We determine the pressure at which CdPbS2 (I4/mcm) attains a minimum direct gap of 0.715 eV to within 0.010 eV, using TASK in GPAW. Before the calculations, each crystal structure was relaxed with r2SCAN. Calculations are available only at 0, 1.5, 3, 4.5 and 6 GPa.

A first calculation at 0 GPa returns 0.815 eV. The opening run at the edge of the range produced a value that is too high. With one side excluded, the search continues at 3 GPa, which yields 0.709 eV. No further adjustment is required, as this result meets the tolerance.